The target is a lattice parameter c of 9.40 Å for H2C6S2I2O (P-1), with a tolerance of 0.02 Å. We vary the pressure and calculate each setting with rVV10 in the unnamed code. The choice is limited to 0, 1.5, 3 and 4.5 GPa. Runs at other settings are not possible.

The first run, at 0 GPa, gives 9.75 Å. The result so far is too high, and pressure usually shortens the lattice parameters. On that basis the search continues with 1.5 GPa, which returns 9.58 Å. Drawing a straight line through the last two results, we expect the target at about 3.1 GPa. The nearest setting we can use is 3 GPa, and it gives 9.47 Å. Following a straight line through the last two runs leads to roughly 4.0 GPa. The closest available setting, 4.5 GPa, yields 9.39 Å. This is within the tolerance, so the search ends here.

The following table gathers the runs described so far, in the sequence in which they were made.

```
pressure (GPa)  c (Å)
0                9.75
1.5              9.58
3                9.47
4.5              9.39
```